# Tuning the mean nearest-neighbour distance of Li2MnF6 (P-3m1) by biaxial strain in the (0001) plane

At which biaxial strain in the (0001) plane does the mean nearest-neighbour distance of Li2MnF6 (P-3m1) reach 1.8624 Å, within 0.0009 Å? This is answered here by calculations with PBEsol in VASP. For reference, the available settings are -2, -1, 0, +1 and +2 %, and no others.

The first run, at +1 %, gives 1.8582 Å.

It is known that stretching a crystal usually moves its atoms apart. With the current value too low, the next setting to try is +2 %, which yields 1.8625 Å.

With 1.8625 Å at +2 %, the target is met.